Sought: a crystal, out of 9 crystals of two elements, whose minimum direct gap is within 0.090 eV of 1.534 eV. Method: HSE06@PBE. Program: GPAW. One candidate per run. Lattice parameters and atomic positions come from an earlier relaxation with LDA. Known mean atomic mass of the candidates:

```
candidate	structure	mean atomic mass (u)
NaF	rock salt	21
AlN	Pa-3	20
CdS	P6_3mc	72
Hf3N4	Fd-3m	84
CdSe	wurtzite	96
SnO2	I4_1/amd	50
GaP	zinc blende	50
CdS	wurtzite	72
CdTe	wurtzite	120
```

In earlier results for crystals of two elements, mean atomic mass and minimum direct gap mostly move in opposite directions, with a higher mean atomic mass corresponding to a smaller minimum direct gap. Candidates are chosen accordingly.

1. First, NaF is calculated, giving 8.941 eV.
2. Since the result exceeds the target, the search turns to CdTe, whose mean atomic mass is higher, at 120 u. Its result is 1.615 eV.

This crystal satisfies the tolerance for the target value 1.534 eV, which ends the search after two runs.